This section describes a search among 8 crystals that contain cadmium for a minimum direct gap of 1.0 eV, with a tolerance of 0.1 eV. Calculations are performed with PBE in Quantum ESPRESSO, one candidate at a time. The candidates are listed below together with their mean atomic mass, which is known beforehand.

| candidate | structure | mean atomic mass (u) |
|---|---|---|
| CdHg5S6 | C2 | 108.98 |
| CdF2 | Pbcn | 50.14 |
| Cd2SO4 | P2/c | 45.84 |
| MgHf2CdO6 | R3 | 58.97 |
| MnCdSe2 | I-42d | 81.32 |
| CdSe | wurtzite | 95.69 |
| ZnCdTeSe | Pmm2 | 96.09 |
| Ba3Mg2CdB3O9F3 | R3 | 38.40 |

In earlier results for crystals that contain cadmium, the minimum direct gap is mostly smaller when the mean atomic mass is higher. The selection of candidates is based on this.

As the first candidate, Ba3Mg2CdB3O9F3 is calculated, and its minimum direct gap comes out as 3.7 eV. The last result exceeds the target. A candidate with a higher mean atomic mass is therefore calculated: ZnCdTeSe (96.09 u), which yields 0.5 eV. A linear estimate from the last two results places the target near a mean atomic mass of 87.08 u. The closest remaining candidate is MnCdSe2, at 81.32 u, which yields 1.2 eV. A higher mean atomic mass is sought in the next candidate because the last result lies above the target. This leads to CdSe, with 95.69 u, which gives 0.5 eV. The search was ended at this stage. According to the guiding rule and the values computed so far, a mean atomic mass between 81.32 u and 95.69 u would be required. None of the untried candidates has a mean atomic mass in that range. The closest value, 1.2 eV, was obtained for MnCdSe2.